### Finding the share of As replaced by Sb that gives GaAs (zinc blende) a chosen volume per atom

The aim here is a volume per atom of 28.7 Å³ for GaAs (zinc blende), to within 0.3 Å³, by adjusting the share of As replaced by Sb. Each trial is a calculation with PBE in CP2K 2026.2. The calculations can only be carried out at a fixed set of settings, namely 0, 25, 50, 75 and 100 %.

We begin at 100 %, which gives 30.3 Å³. The first run already used a setting at one end of the available range, and its result came out too high. That leaves only settings on one side to try, so the next run uses 75 %. It gives 28.7 Å³. The value now falls within the accepted range around the target, so the search is complete after two runs.